Finding the biaxial strain in the (001) plane that gives Zr2HfTiO8 (I-4) a chosen mean nearest-neighbour distance

Using MACE-MPA-0+D3(BJ) in MACE 0.3.16, we look for the biaxial strain in the (001) plane that brings the mean nearest-neighbour distance of Zr2HfTiO8 (I-4) to 2.010 Å, with a tolerance of 0.001 Å. The available settings are limited to 0, +1, +2 and +3 %.

The first run, at +1 %, gives 1.991 Å. Our current value is too low, and stretching a crystal usually moves its atoms apart. The search therefore moves to +2 %, which gives 2.000 Å.

From a straight line through the previous two runs, the estimate is about +3.1 %. The next run is at +3 %, as near to it as we can get, giving 2.010 Å. This lies within the tolerance around the target of 2.010 Å, and the search stops after three runs.